### Screening crystals that contain gadolinium for a chosen formation energy

The problem is to find which of 10 crystals that contain gadolinium has a formation energy of −2.7100 eV/atom, within 0.0900 eV/atom. The formation energy is calculated with MACE-MPA-0 in MACE, for one candidate at a time. The table below lists the volume per atom of the candidates, as obtained in earlier calculations.

```
candidate	structure	volume per atom (Å³)
GdScCuO4	Cmcm	12.158
GdYSi4	I-4m2	19.126
SmGd	NiAs type	33.147
GdPd3B	Pm-3m	16.247
GdSeS	P4/nmm	21.778
GdYAl2O6	R32	10.454
GdAl3Au	I4mm	19.814
GdAl7Au3	R-3c	18.264
GdGa3O6	Cm	12.576
GdCuAs2	P4/nmm	19.360
```

Among crystals that contain gadolinium, a larger volume per atom has mostly gone together with a higher formation energy in earlier results. We use this tendency to choose among the candidates.

The first calculation, for GdPd3B, yields a formation energy of −0.6019 eV/atom. Too high a value calls for a smaller volume per atom. The next candidate is GdScCuO4, at 12.158 Å³, and it yields −2.7168 eV/atom. The result matches the target of −2.7100 eV/atom within the tolerance, so this is the crystal we were looking for.